Calculations with EAM in LAMMPS are used to find at which pressure the density of CoNi4Cu2Pt (P3m1) comes to 11.090 g/cm³, within 0.040 g/cm³. Runs could be performed at 0, 2.5, 5 and 7.5 GPa and at no other settings.

The search begins at 0 GPa, which gives 11.021 g/cm³.

The value so far was too low. Since pressure raises the density, the next run moved to 5 GPa, which gave 11.365 g/cm³.

The runs at 0 GPa and 5 GPa lie on either side of the target. At 2.5 GPa, between them, the value is 11.198 g/cm³.

No setting met the target. The neighbouring settings 0 GPa and 2.5 GPa bracket the target of 11.090 g/cm³, but neither result falls within the tolerance. The closer of the two is 0 GPa, with 11.021 g/cm³, and a straight line between the two results reaches the target at about 1.0 GPa.